Among 9 crystals of space group P3m1, we look for one with a band gap of 1.01 eV within 0.04 eV. The band gap is calculated for one candidate at a time with WC in Elk. The crystal structures had been relaxed beforehand with a different method, PBEsol. For all candidates, the mean atomic mass is known in advance, as listed below.

| candidate | mean atomic mass (u) |
|---|---|
| Sn2SeS | 87 |
| AlGaInSb3 | 96 |
| MgZnCdTe3 | 97 |
| MgZnCdSe3 | 73 |
| YScAlN3 | 34 |
| MgZnCdS3 | 50 |
| NiAuPdSn | 120 |
| TaSiC2 | 58 |
| TiSiC2 | 25 |

Among crystals of space group P3m1, a higher mean atomic mass mostly goes with a smaller band gap. This is known from earlier results. We use it to choose the next candidate.

Starting with TaSiC2, the result is 0.00 eV.

The value lies below the target. The next choice is TiSiC2, with a lower mean atomic mass of 25 u. It gives 1.03 eV.

This crystal meets the target within the tolerance. The search is complete.